### Dependence of the mean nearest-neighbour distance of NaZnP (P4/nmm) on thickness of a film with (100) faces

At which thickness of a film with (100) faces does the mean nearest-neighbour distance of NaZnP (P4/nmm) come to 2.5794 Å, within 0.0008 Å? We answer this with PBE+D3 calculations in SIESTA. Calculations are available only at 6, 8, 10 and 12 Å.

At 12 Å, the first calculation yields 2.5847 Å.

Because the first run, at the end of the range, produced a value above the target, the search continued on the only side left. The run at 10 Å gave 2.5793 Å.

The target of 2.5794 Å is thus met within the tolerance, and the search stops here.